At which biaxial strain in the (0001) plane does the density of Ge2SnSe3 (P-3m1) reach 5.57 g/cm³, to within 0.01 g/cm³? Calculations with PBE in CP2K 2026.2 answer the question. The available runs cover -0.5, 0, +0.5 and +1 % and nothing in between.

We start at 0 % and obtain 5.64 g/cm³.

The value so far is too high. Since stretching a crystal usually lowers its density, the next setting to try is +0.5 %, which gives 5.61 g/cm³.

Drawing a straight line through the last two points puts the target near +1.17 %. The closest setting we can use is +1 %, and it yields 5.57 g/cm³.

The value meets the target of 5.57 g/cm³ within the tolerance. The search is complete after three runs.

The table below lists every run described above, in the order in which it was made.

| strain (%) | density (g/cm³) |
|---|---|
| 0 | 5.64 |
| 0.5 | 5.61 |
| 1 | 5.57 |